# Which biaxial strain in the (001) plane brings AlNiPtAs (Pmn2_1) to the wanted density?

Our target is a density of 9.590 g/cm³ for AlNiPtAs (Pmn2_1), within 0.007 g/cm³. We vary the biaxial strain in the (001) plane and calculate each setting with PBE in CP2K. At present the workflow accepts just the settings -0.75, 0, +0.75 and +1.5 %.

The first run, at 0 %, gives 9.672 g/cm³.
The last run leaves the value too high. It is known that stretching a crystal usually lowers its density. Accordingly, the next run takes +0.75 %, giving 9.629 g/cm³.
A straight line through the last two runs reaches the target at about +1.43 %. The nearest available setting is +1.5 %, and it gives 9.588 g/cm³.
That meets the tolerance, and the search for 9.590 g/cm³ ends here.